The question is at which pressure the lattice parameter a of Ga3AsP2 (P3m1) reaches 3.8162 Å, within 0.0050 Å. Calculations with PBEsol in Quantum ESPRESSO are used to answer it. Calculations could be carried out only at the following settings: 0, 2, 4, 6 and 8 GPa.

At 0 GPa, the result was 3.8982 Å. It is known that pressure usually shortens the lattice parameters. As the present value is too high, the search moved to 4 GPa, which gave 3.8393 Å. A linear estimate from the last two results places the target near 5.6 GPa. The run at 6 GPa, the closest setting available, gave 3.8139 Å. The target is thus met within the tolerance, and the search concludes.